## Search over shear strain between [110] and [001] for a prescribed band gap of In2CdSe4 (P-42m)

The aim here is to find the shear strain between [110] and [001] for which In2CdSe4 (P-42m) has a band gap of 0.776 eV, to within 0.009 eV. Calculations were carried out with VASP at the PBEsol level. Runs are available at 0, +2.25, +4.5 and +6.75 % and at no other settings.

We began at 0 %, which yields 0.867 eV.

Since the first run was made at an extreme setting and the value obtained was too high, the remaining settings all lie on one side. Of these, +2.25 % is the next, and it gives 0.839 eV.

From the last two runs, a linear estimate puts the target at approximately +7.3 %. At +6.75 %, the closest available setting, the value is 0.695 eV.

A straight line through the last two runs reaches the target at about +4.2 %. The nearest available setting is +4.5 %, which gives 0.771 eV.

This lies within the tolerance, and the search ends here.